Using VASP 6.6.1 at the PW91 level, we search for the biaxial strain in the (0001) plane that brings the volume per atom of FeNiPt (P3m1) to 12.95 Å³ within 0.03 Å³. Runs are available at -2, -1, 0, +1 and +2 % and at no intermediate values.

Initially, at +1 %, the value is 13.36 Å³. Physical reasoning sets the next step: stretching a crystal usually gives it more volume. As the value is too high, the search continues at 0 % and obtains 13.20 Å³. Linear estimation from the last two points suggests about -1.6 %, so -2 % is run next, yielding 12.85 Å³. The linear estimate from the last two runs is about -1.4 %. At -1 %, nearest to it, the result is 13.02 Å³. No setting meets the tolerance. The target of 12.95 Å³ lies between the results for the neighbouring settings -2 % and -1 %, yet neither is close enough. The closest is -1 %, with 13.02 Å³. A straight line between the two results reaches the target at about -1.4 %.